At which biaxial strain in the (010) plane does the in-plane stress of Ta2WMoC4 (Amm2) come to -13.180 GPa, within 2.000 GPa? We answer this with r2SCAN calculations in the unnamed plane-wave code. Runs are available at -3, -1.5, +1.5 and +3 % and at no other setting.

Our first run uses -3 % and returns -25.193 GPa. It is known that more stretching needs more tensile stress. As the present result is too low, the search continues with +1.5 % and finds 10.551 GPa. A straight line through the last two runs reaches the target at about -1.5 %. The nearest available setting, -1.5 %, gives -11.867 GPa. This falls inside the tolerance, and no further run is needed.